**Locating a desired band gap among crystals that contain tin**

The question here is which of 9 crystals that contain tin has a band gap of 0.51 eV, within 0.08 eV. I calculated the band gap for one candidate at a time with mBJ in VASP. The geometry of each crystal comes from a prior relaxation with PBE. For all candidates the mean atomic mass is known beforehand, as shown here.

```
candidate	structure	mean atomic mass (u)
Fe2SnPbO6	R3	53.4
Ba2Sn3PbO9	P4/mmm	65.5
LiSn2BiO6	P4/mmm	54.9
CaSnB2O6	R-3	27.6
PtSnSe	P2_13	130.9
GeSnO4	Pmn2_1	42.6
TiPt2SnS8	C2/m	67.8
Ba2TiSnO6	Fm-3m	53.7
CsRbCdSnI6	P2/m	121.1
```

Earlier results show a tendency among crystals that contain tin: a higher mean atomic mass mostly goes with a smaller band gap. This served as a guide for the choice.

I began with GeSnO4, which gave 2.37 eV. With the result too high, a higher mean atomic mass was called for, and TiPt2SnS8 (67.8 u) came next, giving 1.08 eV. The value was too high. CsRbCdSnI6 has a higher mean atomic mass (121.1 u) and gave 1.45 eV. With CsRbCdSnI6, the value moved away from the target instead of toward it, so the mean atomic mass cannot be the only factor. To bring the value down, I chose PtSnSe, whose mean atomic mass is higher at 130.9 u. Its result was 0.52 eV. This crystal is the one that was sought, and the search ended after four runs.